Searching crystals that contain oxygen for a target maximum zone-centre phonon frequency without LO shift

The target is a maximum zone-centre phonon frequency without LO shift of 730.1 cm⁻¹, with a tolerance of 20.0 cm⁻¹. There are 12 crystals that contain oxygen to choose from. Each maximum zone-centre phonon frequency without LO shift comes from a PBE+D3(BJ) calculation in VASP 6.6.1. The following values of the mean nearest-neighbour distance were calculated earlier. There is one per candidate.

```
candidate	structure	mean nearest-neighbour distance (Å)
ZnO	wurtzite	1.9884
ZnSnO2	P2_1/m	2.0568
NbCuSe2O7	Cmcm	1.8192
AsPO4	Pnma	1.5939
LaBiTe2O	P4/nmm	2.7303
ScAlO3	R3m	1.9770
ZnO	zinc blende	1.9896
SnPbO2	P4mm	2.2562
Ag2SO4	Fddd	1.7393
SnO	Pmn2_1	2.1534
CeZrS2O2	R3m	2.3622
Bi2IBrO2	P4mm	2.6556
```

Candidates are chosen with one trend in mind. In earlier results for crystals that contain oxygen, those with a larger mean nearest-neighbour distance mostly show a lower maximum zone-centre phonon frequency without LO shift.

For ZnO (zinc blende), the first candidate, the maximum zone-centre phonon frequency without LO shift is 376.6 cm⁻¹.

This is too low. So a crystal with a smaller mean nearest-neighbour distance is next: AsPO4, with 1.5939 Å. It gives 1198.8 cm⁻¹.

The last two results, joined by a straight line, suggest a mean nearest-neighbour distance of about 1.8195 Å. NbCuSe2O7 is nearest among those left, at 1.8192 Å. It gives 898.0 cm⁻¹.

A straight line through the last two results puts the target at a mean nearest-neighbour distance of about 1.9450 Å. Of the crystals left, ScAlO3 comes nearest, with 1.9770 Å. It gives 742.7 cm⁻¹.

This crystal meets the target. No further candidates were checked.